The aim was a density of 14.964 g/cm³ for Pt2Si (I4/mmm), within 0.010 g/cm³, by adjusting the biaxial strain in the (001) plane. All runs were r2SCAN calculations in VASP. The set-up only allows runs at -1, -0.5, 0, +0.5 and +1 %, so I can't check any intermediate values.

To begin with I did a run at -1 % and got 15.082 g/cm³. So far the value had come out too high. As stretching a crystal usually lowers its density, the sensible next step was 0 %, and that run gave 14.962 g/cm³.

That falls within the tolerance, so no further runs were needed. Exactly 14.964 g/cm³ would, by interpolation between the runs, correspond to about -0.017 %.